The maximum zone-centre phonon frequency without LO shift of NiRuGe2 (P4/mmm) depends on the biaxial strain in the (001) plane. We look for the setting that gives 196.71 cm⁻¹, within 1.00 cm⁻¹. Each run uses SevenNet-0 in SevenNet 0.13.0. We restrict the search to the settings we can compute, which are -1.5, 0, +1.5 and +3 %.

We begin with 0 %. This gives 188.48 cm⁻¹. This is below the target. We do not yet know the direction, so a second run at -1.5 % follows. It yields 181.86 cm⁻¹. Fit a straight line to the last two points. It predicts the target at about +1.9 %. At +1.5 %, the nearest setting, we obtain 193.51 cm⁻¹. We draw a straight line through the last two results. It hits the target near +2.3 %. We run at +3 %, the closest setting, and get 200.93 cm⁻¹. The search ends without a match. Results for +1.5 % and +3 % bracket the target of 196.71 cm⁻¹, but both miss the tolerance. We report +1.5 % as the closest, at 193.51 cm⁻¹. Linear interpolation puts the target near +2.1 %.